The task is to find the number of layers that gives CdBr2 (R-3m) an electron affinity of 3.95 eV, to within 0.02 eV. The runs use r2SCAN+D3(BJ) in VASP 6.6.1. Calculations are available only at the following settings: 1, 2, 3 and 5 layers.

The search begins at 2 layers, with a result of 3.86 eV. The value is below the target, but the direction is not yet known, so we try 1 layer. This gives 3.63 eV. That moved away from the target. A run on the other side, at 3 layers, gives 3.96 eV. Here the result meets the tolerance, and the search ends.